**Searching among films with (100) faces for a crystal with a given ionisation energy**

Question: which of these 9 films with (100) faces reaches an ionisation energy of 2.9 eV, within 0.1 eV? I answer it by calculating candidates one by one with optB88-vdW in SIESTA 5.4.2. I took the crystal structures from earlier relaxations with r2SCAN.

For each candidate I already know the band gap from earlier calculations:

\begin{tabular}{lrrr}
\hline
candidate & crystal structure & film & band gap (eV) \\
\hline
Ge(100) & P4\_32\_12 & 8.9 Å, H-capped & 1.16 \\
Mg2Cd2HgTeSe4(100) & C2 & 9.7 Å & 1.14 \\
LaZnSbO(100) & P4/nmm & 8.4 Å & 0.61 \\
Sr2TiSnO6(100) & P4/mbm & 8.5 Å & 2.20 \\
YClO(100) & P4/nmm & 9.7 Å & 4.43 \\
LiC(100) & Immm & 5.4 Å & 3.48 \\
AlGa4As5(100) & Imm2 & 8.1 Å & 1.18 \\
AlIn2As3(100) & I-4m2 & 4.2 Å & 1.69 \\
AlGa2Sb3(100) & Imm2 & 8.7 Å & 0.79 \\
\hline
\end{tabular}

Among films with (100) faces, a larger band gap has mostly gone with a higher ionisation energy in earlier results, and this guides my choice.

I begin with LiC(100) and get an ionisation energy of 6.0 eV. The value is too high, so the next candidate is LaZnSbO(100), with a smaller band gap of 0.61 eV. It yields 2.9 eV. This crystal meets the requirement, and the search ends.